## Which of the films with (110) faces reaches the wanted electron affinity?

Among 15 films with (110) faces, we look for an electron affinity of 4.0 eV, within 0.1 eV. One candidate at a time, r2SCAN+rVV10 calculations in VASP give the electron affinity. We relax the crystal structures with PBEsol before these calculations. Previous calculations supply the band gap for all candidates. We list them here.

| candidate | crystal structure | film | band gap (eV) |
|---|---|---|---|
| ScPO4(110) | I4_1/amd | 9.3 Å | 4.8 |
| SiGe(110) | zinc blende | 3.9 Å, H-capped | 2.4 |
| ZrNF(110) | half-Heusler | 9.1 Å | 3.3 |
| Pb4Se3S(110) | P4/mmm | 9.1 Å | 0.9 |
| InTe(110) | C2/m | 8.3 Å | 0.6 |
| In5P3N2(110) | – | 10 Å, N at the surface | 0.2 |
| InP(110) | zinc blende | 16.6 Å | 1.4 |
| ReMoTe2S2(110) | Imm2 | 10.0 Å | 0.2 |
| In5As2P3(110) | – | 10 Å, As at the surface | 1.1 |
| BeTe(110) | – | 12 Å, Te at the surface | 2.0 |
| Cd2As2O7(110) | C2/m | 10.9 Å | 2.5 |
| Be3Te2Se(110) | – | 12 Å, Se at the surface | 2.0 |
| Sb4Te3Se3(110) | P-1 | 14.0 Å | 0.5 |
| CsCl(110) | rock salt | 4.9 Å | 5.2 |
| SnPbTe2(110) | – | 10 Å, Sn at the surface | 0.3 |

For films with (110) faces, earlier results link a larger band gap to a smaller electron affinity in most cases, and we pick candidates accordingly.

Our first calculation, for Be3Te2Se(110), yields 3.4 eV. Too low, so we pick In5As2P3(110), with a smaller band gap of 1.1 eV, and get 4.0 eV. So this crystal is the one we look for, found after two runs.